Using VASP with PBE, we searched for the strain along [0001] under uniaxial stress that brought the volume per atom of In2SbP (P3m1) to 31.373 Å³, within a tolerance of 0.010 Å³. Only the settings 0, +0.5, +1 and +1.5 % were available for the calculations.

The starting point was 0 %, with a result of 31.288 Å³. It is known that stretching a crystal usually gives it more volume. As the current value was too low, +0.5 % was tried next and yielded 31.372 Å³. This value fell within the tolerance, so the search was concluded after two runs.